My target is a mean nearest-neighbour distance of 2.951 Å for In3Te2S (P-3m1), with a tolerance of 0.002 Å. I vary the biaxial strain in the (0001) plane and calculate each setting with r2SCAN in VASP. I have set up calculations at -1.5, -0.75, 0, +0.75 and +1.5 % only. Settings between these values are not possible.

I started at 0 %, which gives 2.966 Å. The value so far was too high. Since stretching a crystal usually moves its atoms apart, I moved to -1.5 %, on the side this points to, and obtained 2.948 Å.

The runs at -1.5 % and 0 % lie on either side of the target. At -0.75 %, between the two, I get 2.957 Å. I end this search without a setting that fits. The results for the neighbouring settings -1.5 % and -0.75 % lie on either side of 2.951 Å, yet both fall outside the tolerance. I report -1.5 % as the closest, with 2.948 Å, and note that a straight line between the two results would reach the target at about -1.25 %.

The following table gathers the runs discussed above, listed in the sequence in which I performed them.

```
strain (%)  mean nearest-neighbour distance (Å)
0                                         2.966
-1.5                                      2.948
-0.75                                     2.957
```